## Finding the biaxial strain in the (100) plane at which BaSrO4 (Cmmm) has the desired density

Calculations with PBEsol, run in VASP 6.6.1, are used to find the biaxial strain in the (100) plane that gives BaSrO4 (Cmmm) a density of 5.307 g/cm³ within 0.008 g/cm³. The runs are restricted to the settings -1, -0.5, 0, +0.5 and +1 %. Intermediate values cannot be computed.

Starting at 0 %, the result is 5.344 g/cm³. As stretching a crystal usually lowers its density, and the present result is too high, the setting +0.5 % lies on the appropriate side. Its run gives 5.305 g/cm³. This agrees with the target of 5.307 g/cm³ within the tolerance. The search stops.